Choice of pressure for a required minimum direct gap in CsScTl2F6 (I4/m)

Task: find the pressure at which the minimum direct gap of CsScTl2F6 (I4/m) reaches 3.675 eV, within 0.020 eV. Calculations use PBEsol in VASP. The run grid is fixed at 0, 2, 4 and 8 GPa. Points between these settings cannot be run.

Run 1 at 0 GPa gives 4.132 eV. Too high on the first run, which used an end setting. The remaining settings all lie on one side. Next: 4 GPa. Result: 3.877 eV. A straight line through the last two runs reaches the target at about 7.2 GPa. The nearest available setting is 8 GPa. It gives 3.679 eV. The target was 3.675 eV. This result is within the tolerance, so the search stops.